# A crystal with a chosen longitudinal speed of sound among crystals that contain hafnium

Which of these 14 crystals that contain hafnium comes to a longitudinal speed of sound of 6.3 km/s, within 0.1 km/s? Each is calculated in turn with PET-OMAD-S using UPET 0.3.1. For every candidate, the mean atomic mass is known in advance:

| candidate | structure | mean atomic mass (u) |
|---|---|---|
| HfTa2NbC4 | Pmm2 | 85.17 |
| HfTiN2 | R3m | 63.59 |
| Zr2Hf3N5 | R-3m | 78.80 |
| CaHfPt2 | Amm2 | 152.18 |
| Hf2Au | I4/mmm | 184.65 |
| HfTa5C6 | P-3m1 | 96.28 |
| ZrHf6InN8 | Fm-3m | 86.81 |
| Hf3TiB8 | P6/mmm | 55.82 |
| HfNiSi | half-Heusler | 88.42 |
| ZrHfRu2Sb2 | R3m | 119.23 |
| MgHf2Nb | Pmm2 | 118.55 |
| Zr2HfC2N | P3m1 | 66.49 |
| Hf6CN3 | Pm | 112.50 |
| Hf2Ti5N7 | Immm | 49.60 |

Among crystals that contain hafnium, a higher mean atomic mass has mostly gone with a lower longitudinal speed of sound in earlier results, and the search uses this.

Starting with Hf2Au, we obtain a longitudinal speed of sound of 3.5 km/s. To raise the result, we choose Hf6CN3, whose mean atomic mass of 112.50 u is lower. The calculation gives 5.0 km/s. The last two results, joined by a straight line, reach the target at a mean atomic mass of about 49.97 u. Next comes Hf2Ti5N7, the closest left at 49.60 u, which gives 7.4 km/s. Based on a straight line through the last two values, the target lies at a mean atomic mass of approximately 78.43 u. The closest candidate not yet calculated is Zr2Hf3N5, at 78.80 u, and its result is 6.3 km/s. This result lies within the tolerance, which identifies the crystal being searched for.